The task is to find the biaxial strain in the (11-20) plane at which Al5GaN6 (P31m) has a minimum direct gap of 3.61 eV, to within 0.02 eV. The answer is sought through PBE calculations in VASP 6.6.1. Only the settings -2, -1, 0, +1 and +2 % may be used for the runs.

A first run at +1 % gives 3.53 eV. With the value too low and only one run available, the direction is unknown, and a second run at 0 % returns 3.62 eV. That result lies within the tolerance, and the search is complete. The runs, interpolated, put exactly 3.61 eV at a setting of about +0.11 %.